## Screening crystals of space group P3m1 for a target maximum zone-centre phonon frequency without LO shift

Among 10 crystals of space group P3m1, I looked for one with a maximum zone-centre phonon frequency without LO shift of 597.55 cm⁻¹ within 10.00 cm⁻¹, calculating the maximum zone-centre phonon frequency without LO shift with PBE in Quantum ESPRESSO 7.5 for one candidate at a time.

From earlier calculations, I compiled the bulk modulus of all candidates, as listed below.

```
candidate    bulk modulus (GPa)
ScGaN2                    146.7
GaInN2                    139.7
AlGaInSb3                  43.1
Mg3Zn2CdSe6                48.3
LuBiO3                    134.1
GaInAs2                    50.5
GaInAsN                    65.2
AlGaInAs3                  56.9
YAlInN3                   175.9
AlGaInP3                   71.4
```

Earlier results for crystals of space group P3m1 show that those with a higher bulk modulus mostly have a higher maximum zone-centre phonon frequency without LO shift. I used this trend to guide the choice of candidates.

1. My first calculation was for GaInAsN, giving 563.14 cm⁻¹.
2. This is too low, so I turned to a crystal with a higher bulk modulus: AlGaInP3, whose bulk modulus is 71.4 GPa. It gave 425.50 cm⁻¹.
3. For AlGaInP3 the value moved away from the target rather than toward it. The bulk modulus therefore does not account for everything, but I kept using it as a guide. Since the result is below the target, the next candidate was LuBiO3, with a higher bulk modulus of 134.1 GPa. This gave 468.32 cm⁻¹.
4. The value falls short of the target. I therefore chose a candidate with a higher bulk modulus, namely YAlInN3 (175.9 GPa), and obtained 612.75 cm⁻¹.
5. The value exceeds the target. I therefore chose a candidate with a lower bulk modulus, namely ScGaN2 (146.7 GPa), and obtained 603.19 cm⁻¹.

With this result inside the tolerance, I identified this crystal as the one sought.